We want to know the biaxial strain in the (100) plane for which the density of KLaZr2O6 (I-42m) comes to 5.446 g/cm³ within 0.010 g/cm³. Calculations with PBEsol, carried out in VASP, will tell us. The set of possible settings is fixed: runs can be made at 0, +1.5, +3 and +4.5 %, but not at any other value.

As a starting point we take 0 %, and the result is 5.540 g/cm³. Our current result is too high, and we know that stretching a crystal usually lowers its density. This tells us which side of the range to search, and the next run, with +3 %, gives 5.367 g/cm³.

If we draw a straight line through the two most recent results, it meets the target near +1.6 %. We therefore run at +1.5 %, the closest setting we can use, and get 5.451 g/cm³. This result is within the tolerance, which completes the search.